# The pressure at which Li2O (antifluorite) reaches the target elastic constant C12

The task is to determine the pressure that brings the elastic constant C12 of Li2O (antifluorite) to 21.0 GPa ± 2.0 GPa, by calculations with PBEsol in VASP. Results can be obtained at 0, 2.5, 5 and 10 GPa, but not at intermediate settings.

A first calculation at 5 GPa yields 37.8 GPa. The result lies above the target. To learn which way to move, a second run is made at 10 GPa. It gives 53.9 GPa. A linear estimate from the last two results puts the target near −0.2 GPa. The closest setting available, 0 GPa, gives 21.6 GPa. The target was 21.0 GPa. This result is within the tolerance, so no further run is needed.